## Share of Ni replaced by Co and the mean nearest-neighbour distance of FeNi6Pt (Fm-3m)

The share of Ni replaced by Co is varied until the calculated mean nearest-neighbour distance of FeNi6Pt (Fm-3m) comes within 0.0006 Å of 2.5030 Å. All runs use EAM in LAMMPS 22 Jul 2025. Runs are restricted to the settings 0, 16.7, 50, 83.3 and 100 %.

The search begins at 83.3 %, where the result is 2.5202 Å.

This value is too high, and a single run does not show which way to go. A second run is therefore made at 16.7 %, giving 2.5043 Å.

The change was in the right direction but insufficient. Continuing to 0 % gives 2.5015 Å.

For 16.7 % the result was 2.5043 Å, the closest obtained to the target of 2.5030 Å. It nevertheless lies outside the tolerance, as does the result for the other neighbouring setting, and no setting between 0 % and 16.7 % is available. Linear interpolation between them gives about 9 %.